Among 12 crystals of space group P3m1, a crystal with an elastic constant C33 of 161 GPa within 8 GPa is sought. The candidates are calculated one after another with rigid-ion Morse in LAMMPS.

Earlier calculations provide the volume per atom for each candidate, as summarized below.

| candidate | volume per atom (Å³) |
|---|---|
| Zn5NiO6 | 11.66 |
| Zn4SiGeO8 | 10.72 |
| MgZn2O3 | 11.80 |
| Mg5CoO6 | 12.05 |
| Mg4Zn3NiO8 | 11.87 |
| CaZn3O4 | 13.18 |
| MgCoO2 | 12.02 |
| Mg4SiGeO8 | 11.10 |
| Mg4SiSnO8 | 11.66 |
| MnZn5O6 | 11.97 |
| Mg4GeSnO8 | 11.94 |
| Mg3ZnO4 | 11.95 |

In earlier results for crystals of space group P3m1, crystals with a larger volume per atom were mostly found to have a lower elastic constant C33, and this was taken into account in choosing the next candidate.

1. The first crystal examined is Zn4SiGeO8, and its elastic constant C33 is 339 GPa.
2. The result lies above the target. Accordingly, Mg5CoO6, whose volume per atom of 12.05 Å³ is larger, is calculated next and gives 115 GPa.
3. From a straight line through the last two points, the target is expected near a volume per atom of 11.78 Å³. Among those remaining, MgZn2O3 (11.80 Å³) is nearest, and its calculation gives 227 GPa.
4. The last two results, joined by a straight line, indicate a volume per atom of approximately 11.95 Å³. The candidate closest to this, Mg3ZnO4 (11.95 Å³), gives 183 GPa.
5. A straight-line estimate through the latest two results gives a volume per atom of about 12.02 Å³. Of the candidates not yet calculated, MgCoO2 lies nearest, at 12.02 Å³, and yields 124 GPa.
6. To raise the result, a crystal with a smaller volume per atom is selected: MnZn5O6 (11.97 Å³). Its calculation yields 162 GPa.

The target of 161 GPa is reached within the tolerance, and the search was completed after six runs with this crystal.